## Finding the strain along [001] under uniaxial stress that gives MgGeO3 (Pnma) the wanted band gap

Question: which strain along [001] under uniaxial stress brings the band gap of MgGeO3 (Pnma) to 4.667 eV, within 0.020 eV? We use mBJ calculations in VASP 6.6.1 to find out. Before these calculations, the structures were relaxed with a different method, PBEsol. The available settings are -3, -1.5, 0, +1.5 and +3 %. No other values can be used.

We start at +1.5 %. The result is 4.558 eV. The value is too low. We do not yet know the direction. A second run at -1.5 % gives 4.771 eV. A straight line through the last two points crosses the target near 0.0 %. The closest setting we can run is 0 %. It gives 4.671 eV. That meets the target of 4.667 eV. No more runs are needed.